At what strain along [001] under uniaxial stress does CrCoGe2 (P2_1) get a volume per atom of 12.98 Å³, within 0.01 Å³? Calculations with PBE in VASP 6.6.1 answer that. As for the grid, it covers -3, -2, -1 and 0 % and nothing in between, since no other settings could be run.

Starting at 0 %, the result is 13.08 Å³.

Here the physics helps: stretching a crystal usually gives it more volume. With the current value too high, the search moves to −1 %, giving 13.03 Å³.

Linearly, the last two runs point to about −2.0 %. I used −2 %, the nearest setting, and got 12.98 Å³.

That is within tolerance of the target, so the search stops here.

For reference, this table lists every run from the steps above, in order.

| strain (%) | volume per atom (Å³) |
|---|---|
| 0 | 13.08 |
| −1 | 13.03 |
| −2 | 12.98 |